# Target net spin moment per atom among crystals of space group Fm-3m

A crystal with a net spin moment per atom of 0.522 μB, within 0.030 μB, is sought among 10 crystals of space group Fm-3m. One candidate at a time is calculated with LDA in GPAW 26.7.0.

Earlier calculations provide the volume per atom for every candidate. The following table collects these values.

```
candidate   volume per atom (Å³)
Sr2TiMnO6                  10.92
Cs2TlNiF6                  16.49
CoW3                       14.14
Mn6GaInC2                  10.76
Sr2TiMnSe6                 22.71
Sr2TiMnS6                  19.33
Li6NiCl8                   16.23
Ba2FeCoO6                  11.42
FeNi3                      10.32
Cd6Mo                      19.96
```

Among crystals of space group Fm-3m, a larger volume per atom mostly goes with a smaller net spin moment per atom. This is known from earlier results. We use it to choose the next candidate. The first candidate is Cs2TlNiF6, with a net spin moment per atom of 0.100 μB. This result is too low, so the next candidate should have a smaller volume per atom. It is Mn6GaInC2, with a volume per atom of 10.76 Å³, and gives 0.744 μB. From a straight line through the last two results, the target lies at a volume per atom of about 12.74 Å³. The next candidate is Ba2FeCoO6, with 11.42 Å³. Its result is 0.596 μB. Since the value is too high, CoW3 is taken next for its larger volume per atom of 14.14 Å³. The result is 0.285 μB. The search ended without a match after four runs. Based on the results so far and the search rule, the sought crystal should have a volume per atom between 11.42 Å³ and 14.14 Å³. None of the untried candidates falls in this range. The closest result was that of Ba2FeCoO6, with 0.596 μB.